Solution sheet: biaxial strain in its plane and the ionisation energy of MgCdH4O4 (single layer)

The target is an ionisation energy of 4.678 eV for MgCdH4O4 (single layer), within 0.010 eV. The setting to vary is the biaxial strain in its plane. Each run uses r2SCAN in GPAW. We can run the calculation at 0, +1, +2 and +4 % only.

The calculation at 0 % comes first. It gives 4.452 eV.

Run one used an end setting and came out too low. That leaves settings on one side only. Next is +1 %, which gives 4.514 eV.

From the last two runs, a straight line puts the target at about +3.6 %. The nearest setting is +4 %. There we get 4.674 eV.

This is within the tolerance. The search ends.